Among 12 crystals of space group P3m1, the goal is an elastic constant C11 of 59 GPa, within 10 GPa. Candidates are calculated individually with PET-MAD-S 1.6 using UPET 0.3.1.

Earlier calculations give the mean nearest-neighbour distance for every candidate, listed below.

| candidate | mean nearest-neighbour distance (Å) |
|---|---|
| Pb2SbCl | 3.06 |
| Mo3Si5C8 | 1.91 |
| InAuPd2Sn | 2.70 |
| AuPd2SnSb | 2.71 |
| TaVC | 2.09 |
| Ca2AsCl | 2.83 |
| NaAgF2 | 2.34 |
| ZnCdTe2 | 2.70 |
| Ta3NbC2 | 2.19 |
| GaInB2Sb2P2 | 2.17 |
| Cd4BiAsCl2 | 2.71 |
| AlGa2InSb4 | 2.68 |

To choose the next candidate, it helps that for crystals of space group P3m1 a larger mean nearest-neighbour distance has mostly gone with a lower elastic constant C11 in earlier results.

1. For the first calculation I took InAuPd2Sn. The result is 147 GPa.
2. This is too high. Going to a larger mean nearest-neighbour distance leads to Ca2AsCl, at 2.83 Å, which gives 62 GPa.

This crystal matches the target within tolerance, which ends the search.